## Adjusting biaxial strain in the (110) plane to reach a target mean nearest-neighbour distance in Sr2MnCoO6 (P4/mmm)

The question is: what biaxial strain in the (110) plane brings the mean nearest-neighbour distance of Sr2MnCoO6 (P4/mmm) to 2.054 Å, to within 0.001 Å? The calculations use PBE in Quantum ESPRESSO. For this question, the set of allowed settings is fixed: -1.5, -1, -0.5 and 0 %.

The first run, at -1.5 %, gives 2.049 Å.

At this point the result is too low. It is known that stretching a crystal usually moves its atoms apart. Applying this, the next setting is -0.5 %, and the run gives 2.059 Å.

A linear estimate from the last two runs puts the target near -1.00 %. We use the closest available setting, -1 %. It gives 2.054 Å.

No further runs are needed, because this value is within the tolerance. In total, the search took three runs.